We look for the pressure at which the density of La2ScAlO6 (P4/mmm) reaches 6.201 g/cm³, within 0.010 g/cm³, and answer this with PBE calculations in VASP 6.6.1. At present the workflow accepts just the settings 0, 1.5, 3 and 6 GPa.

We begin with a run at 0 GPa, which gives 6.004 g/cm³. The current value is too low, and pressure raises the density. The next run therefore uses 3 GPa and returns 6.106 g/cm³. By a linear estimate, the target lies at about 5.8 GPa. The run at 6 GPa, the nearest available setting, gives 6.203 g/cm³. That meets the tolerance, and the search for 6.201 g/cm³ ends here.